Searching crystals that contain tin for a chosen refractive index

We had 11 crystals that contain tin and wanted one with a refractive index of 2.06, give or take 0.03. Each candidate took its own PBEsol calculation in the unnamed code, one after the other. The table below gave the band gap for every candidate, taken from earlier calculations.

```
candidate             band gap (eV)
Ba3HfSn2O9 (P-3m1)             2.66
Ti3SnO8 (Immm)                 1.73
Ba3ZrSn2O9 (P4/mmm)            1.60
SnO2 (I4_1/amd)                1.53
HfSiSn2O8 (Cmmm)               2.17
Cs2Sn2Br5Cl (Pmc2_1)           2.30
SrSnO3 (R-3c)                  1.92
Cs4Sn4BrCl11 (Pm)              2.94
ZrHfSn2O8 (Pmm2)               2.92
Ge2SnC3 (Imm2)                 1.27
Si2GeSn3N8 (Pm)                1.31
```

Earlier work on crystals that contain tin had shown that a larger band gap mostly meant a lower refractive index, so we chose accordingly. Our first calculation was for ZrHfSn2O8 and gave a refractive index of 1.76. To bring the value up, the next pick had a smaller band gap. It was Cs2Sn2Br5Cl, whose band gap was 2.30 eV, and the result was 2.05. That result met the target, and we were done after two runs.